# Crystals of two elements with a prescribed mean nearest-neighbour distance

This entry seeks, among 14 crystals of two elements, one with a mean nearest-neighbour distance of 1.6670 Å, within 0.0400 Å. The mean nearest-neighbour distance is calculated for one candidate at a time with r2SCAN in VASP 6.6.1. The mean atomic mass of each candidate is already known:

```
candidate,mean atomic mass (u)
BiBr3 (P6_3/m),112.2
CdS (R3m),72.2
CdCu (CsCl type),88.0
RbN3 (P4/mmm),31.9
GeO2 (P3_121),34.9
WN (zinc blende),98.9
NaGe5 (P-42_1m),64.4
Re3P (I-42m),147.4
Ge2Pb (P3m1),117.5
TiRu (CsCl type),74.5
YN (P6_3/mmc),51.5
Al2Rh (antifluorite),52.3
CoGe2 (fluorite),68.1
TiMo4 (R-3m),86.3
```

The choice is guided by earlier results for crystals of two elements: those with a higher mean atomic mass mostly have a larger mean nearest-neighbour distance.

The search opens with YN, whose mean nearest-neighbour distance comes out as 2.3204 Å. Since the result exceeds the target, RbN3 follows, its mean atomic mass being lower at 31.9 u. The result is 1.6598 Å. This crystal matches the target of 1.6670 Å and is the one that was looked for. The search ends after two runs.